**Which of the films with (110) faces has the wanted electron affinity**

One candidate at a time, vdW-DF-C09 calculations in SIESTA 5.4.2 give the electron affinity of 8 films with (110) faces until one reaches 1.21 eV, within 0.08 eV. Before these calculations, all structures had been relaxed with PBEsol. Earlier calculations give the band gap of each candidate:

\begin{tabular}{lrrr}
\hline
candidate & crystal structure & film & band gap (eV) \\
\hline
RbInS2(110) & I-42d & 7.8 Å & 2.136 \\
Ga2AsP(110) & – & 8 Å, As at the surface & 0.978 \\
GaP(110) & zinc blende & 9.6 Å & 0.885 \\
Sc3In2N5(110) & I4/mmm & 9.1 Å & 0.782 \\
Ga2PN(110) & – & 8 Å, N at the surface & 0.149 \\
ZrHfO4(110) & I4\_1/a & 5.4 Å & 2.843 \\
ScAuSn(110) & half-Heusler & 4.5 Å & 0.408 \\
Rb3I2Br(110) & P4/mmm & 9.1 Å & 3.467 \\
\hline
\end{tabular}

Earlier results for films with (110) faces show that a larger band gap mostly goes with a smaller electron affinity. This guides the choice. A first run on Sc3In2N5(110) returns an electron affinity of 3.33 eV. To bring the value down, the next candidate has a larger band gap: ZrHfO4(110) (2.843 eV). It returns 2.42 eV. The last result is above the target, so the search moves to a larger band gap. Rb3I2Br(110), with 3.467 eV, gives 1.24 eV. With this result, the crystal sought is identified.